Consider 10 crystals of space group P4/mmm. Using r2SCAN+SOC in the unnamed plane-wave code, we calculate the formation energy candidate by candidate until one reaches -0.25 eV/atom within 0.02 eV/atom.

Before any calculation, the mean atomic mass of all candidates is known. It is listed below.

\begin{tabular}{lr}
\hline
candidate & mean atomic mass (u) \\
\hline
TiAl6W & 49.2 \\
TaVC2 & 64.0 \\
V5Mo3 & 67.8 \\
Y3Zn2Ag & 84.2 \\
Ta3In & 164.4 \\
ZrZn4Sb2As2 & 82.9 \\
TiTaAl5W & 68.4 \\
NbAl & 59.9 \\
AgPt5 & 180.5 \\
In2CuIr & 121.4 \\
\hline
\end{tabular}

For crystals of space group P4/mmm, earlier results indicate that mean atomic mass and formation energy mostly rise together: those with a higher mean atomic mass tend to have a higher formation energy. We let this steer the search.

For NbAl, our first candidate, the result is -0.35 eV/atom. That falls short, so we pick a candidate with a higher mean atomic mass, namely ZrZn4Sb2As2 (82.9 u), which yields -0.20 eV/atom. A linear estimate from the last two points places the target at a mean atomic mass of roughly 75.2 u. We therefore take TiTaAl5W (68.4 u), the nearest of those left, and obtain -0.25 eV/atom. The result meets the condition, so this is the crystal sought, found after three runs.